## A target mean nearest-neighbour distance among crystals that contain silver

We search 10 crystals that contain silver for a mean nearest-neighbour distance of 2.047 Å within 0.030 Å, calculating each candidate separately with PBEsol in VASP.

Below, we list the mean atomic mass that is already known for each candidate.

| candidate | mean atomic mass (u) |
|---|---|
| ScTa2AgO7 (P4/mmm) | 57 |
| MgAg2SnS4 (I-4) | 61 |
| AlAg2Pd (F-43m) | 87 |
| MnAgPtGe (F-43m) | 108 |
| BeAg2SnS4 (I-4) | 59 |
| Ag2BC2 (I4/mmm) | 50 |
| LiAg (CsCl type) | 57 |
| AgPtW2 (Pmm2) | 168 |
| AgAu2Pd3 (Amm2) | 137 |
| CuAgN (P6_3/mmc) | 62 |

Earlier results for crystals that contain silver show that those with a higher mean atomic mass mostly have a larger mean nearest-neighbour distance. This guides the choice among the candidates.

AlAg2Pd comes first and gives a mean nearest-neighbour distance of 2.719 Å. To bring the value down, the next candidate is Ag2BC2, with a lower mean atomic mass of 50 u. It gives 1.764 Å. From a straight line through the last two points, the target lies at a mean atomic mass near 61 u. The nearest remaining crystal, MgAg2SnS4 at 61 u, returns 2.446 Å. That is too high, so the next candidate has a lower mean atomic mass: ScTa2AgO7, at 57 u. It gives 2.067 Å. This crystal meets the target, and the search ends.